### Crystals of three elements with a given effective electron mass

For 10 crystals of three elements, the question is which one has an effective electron mass of 0.374 mₑ within 0.020 mₑ. Runs use LDA with SIESTA 5.4.2, one crystal at a time. Structures used here come from an earlier relaxation with PBE+D3(BJ).

The table lists the minimum direct gap of every candidate, taken from earlier calculations.

| candidate | minimum direct gap (eV) |
|---|---|
| Ta2Mo2O11 (R-3m) | 2.4 |
| GaInSe2 (Pm) | 0.3 |
| AlB4N5 (Fmm2) | 2.9 |
| In2SeS (P-6m2) | 0.4 |
| BiSeI (Pnma) | 1.3 |
| TaSbBr8 (P2/m) | 0.4 |
| SbSI (Pnma) | 1.5 |
| Cd3Pb5O8 (Imm2) | 1.3 |
| GaAuCl4 (C2/m) | 1.2 |
| InAuCl4 (C2/m) | 0.9 |

The candidates are crystals of three elements. Earlier results for crystals of three elements indicate that a larger minimum direct gap mostly comes with a larger effective electron mass, and this guides which candidate is tried. First candidate: GaInSe2, giving 0.061 mₑ. Too low: the search moves to a larger minimum direct gap, choosing SbSI (1.5 eV). The result is 0.300 mₑ. The next candidate, Ta2Mo2O11, has a larger minimum direct gap of 2.4 eV and gives 0.660 mₑ. The search did not find the wanted crystal. Its minimum direct gap should fall between 1.5 eV and 2.4 eV, going by the rule followed and the results from three runs. No candidate left untried lies in that interval. The closest result was for SbSI, with 0.300 mₑ.